This entry determines, by PBE calculations in VASP, the share of Te replaced by S at which Ge2Sb2Te3Se2 (Cm) attains a lattice parameter b of 6.046 Å within 0.030 Å. The available settings are limited to 0, 33.3, 66.7 and 100 %. No other settings can be run.

At 33.3 % the result is 5.909 Å. Too low. To find the direction I need a second point, and at 66.7 % I obtain 5.704 Å. A straight line through the last two runs reaches the target at about 11 %. The nearest setting available is 0 %, which gives 6.062 Å. The result 6.062 Å at 0 % lies close enough to 6.046 Å, and I stop here, having made three runs.